The target is a minimum direct gap of 0.50 eV for Ge2TeSe (Pmn2_1), within 0.01 eV. We calculate with LDA in GPAW with local orbitals to locate the biaxial strain in the (010) plane that gives it. The crystal structures stem from an earlier r2SCAN+rVV10 relaxation. Runs are available at -1.2, 0, +1.2 and +2.4 % and at no other setting.

Our first run uses 0 % and returns 0.58 eV. Too high so far. Lacking a direction from a single run, we calculate at +1.2 % and obtain 0.64 eV. A straight line through the two latest points meets the target near −1.6 %. At −1.2 %, the closest available setting, we obtain 0.50 eV. With this the search reaches 0.50 eV within the tolerance and stops.